Adjusting the biaxial strain in the (001) plane to reach a target band gap in CdSn2O5 (Cmcm)

In this example, the biaxial strain in the (001) plane is sought at which the band gap of CdSn2O5 (Cmcm) reaches 0.660 eV, within 0.020 eV. The question is answered by calculations with PBE in Quantum ESPRESSO. Runs are restricted to a fixed set of settings, namely -4.5, -3, -1.5 and 0 %.

The first run is made at 0 %, and a value of 0.392 eV is obtained. A value that is too low was found at the first setting, which lies at the edge of the available range. All remaining candidates are on one side of it. −1.5 % is therefore chosen, and the result is 0.532 eV.

The next setting is found with a straight line through the last two runs, which meets the target at about −2.9 %. At −3 %, the nearest setting available, a value of 0.672 eV is obtained. The required accuracy has been reached, and the search is finished with three runs.